The task is to find the share of Te replaced by S at which ZnHg2Te3 (Imm2) has a mean nearest-neighbour distance of 2.711 Å, to within 0.020 Å. The answer is sought through PET-MAD-S 1.6 calculations in UPET 0.3.1. The settings open to calculation are restricted to 0, 33.3, 66.7 and 100 %.

Starting at 66.7 %, one obtains 2.467 Å.

With the value too low and only one run available, the direction is unknown, and a second run at 0 % returns 2.713 Å. The result meets the target within the tolerance, and the search stops here, after two runs.